Finding the pressure that gives ScAlTe2H2 (Pmm2) a chosen volume per atom

The goal is the pressure at which ScAlTe2H2 (Pmm2) has a volume per atom of 15.235 Å³, to within 0.200 Å³. Each run uses PBEsol in GPAW 26.7.0. Only 0, 4, 8, 12 and 16 GPa are open to calculation.

At 4 GPa, the result is 15.744 Å³.

So far the result is too high. We know that pressure lowers the volume per atom. That points to 8 GPa, which gives 14.767 Å³.

The search ends without a match. The target, 15.235 Å³, lies between the results for 4 GPa and 8 GPa, and both miss the tolerance. Closest: 8 GPa, giving 14.767 Å³. Linear interpolation puts the target near 6.1 GPa.